The question is which of 12 crystals that contain germanium has an electronic permittivity equal to 3.1 to within 0.2. Candidates are calculated one after another with PBE, using VASP 6.6.1.

Values of minimum direct gap for all candidates are available from earlier calculations and are given in the table.

| candidate | minimum direct gap (eV) |
|---|---|
| Ti3GeO8 (Immm) | 1.380 |
| HfTiGe2O8 (I-4m2) | 2.930 |
| GeC (zinc blende) | 3.158 |
| GeSiC2 (P-4m2) | 1.861 |
| Cs2GeF6 (Fm-3m) | 6.002 |
| GeO2 (P4_32_12) | 3.250 |
| TiZn2GeO6 (R3) | 2.719 |
| Si2GeSnO8 (P2/m) | 2.131 |
| ZnGeN2 (P2_1/c) | 1.489 |
| Mg4SiGeO8 (C2/m) | 3.336 |
| SiGe5N8 (F-43m) | 1.912 |
| ZrGeO4 (Cmmm) | 1.298 |

Selection rule, valid for crystals that contain germanium: a larger minimum direct gap mostly indicates a lower electronic permittivity, according to earlier results.

Starting with ZnGeN2, the calculation yields an electronic permittivity of 6.0. The value is too high. GeO2, with its larger minimum direct gap of 3.250 eV, is calculated next and yields 2.9. This crystal meets the criterion, which concludes the search.